We want a crystal among 12 films with (001) faces whose ionisation energy is 6.05 eV to within 0.10 eV. Each candidate is calculated separately with r2SCAN in the unnamed code.

The table lists the mean nearest-neighbour distance of each candidate, taken from earlier calculations.

| candidate | crystal structure | film | mean nearest-neighbour distance (Å) |
|---|---|---|---|
| LiNbO3(001) | C2/c | 4.9 Å | 1.853 |
| Ag2SeO4(001) | Fddd | 15.7 Å | 1.858 |
| CdSb(001) | Pbca | 8.7 Å | 2.805 |
| TiO2(001) | C2/m | 12.4 Å | 1.851 |
| BaO(001) | rock salt | 8.2 Å | 2.685 |
| Sr3SiO(001) | Pnma | 7.0 Å | 2.597 |
| KNa2SbS4(001) | I-42m | 11.7 Å | 2.590 |
| ZrTiO4(001) | P2/c | 10.2 Å | 1.930 |
| Li2O(001) | Pnma | 8.7 Å | 1.884 |
| ZnSb(001) | Pbca | 12.1 Å | 2.599 |
| Nb2Cu3O8(001) | P-1 | 5.8 Å | 1.850 |
| Mg5Zn2O7(001) | C2/m | 13.2 Å | 2.042 |

In earlier results on films with (001) faces, the ionisation energy was mostly lower for those with a larger mean nearest-neighbour distance. This trend guides the choice.

For Ag2SeO4(001), the first candidate, the calculated ionisation energy is 6.46 eV. The result lies above the target. A crystal with a larger mean nearest-neighbour distance comes next, ZrTiO4(001) (1.930 Å), and gives 6.36 eV. A linear estimate from the last two results places the target near a mean nearest-neighbour distance of 2.153 Å. The closest candidate left is Mg5Zn2O7(001), at 2.042 Å, which yields 4.65 eV. The search is complete without a hit. Its guiding rule, applied to the results, places the mean nearest-neighbour distance of the wanted crystal between 1.930 Å and 2.042 Å. All untried candidates fall outside this window. The closest value, 6.36 eV, was found for ZrTiO4(001).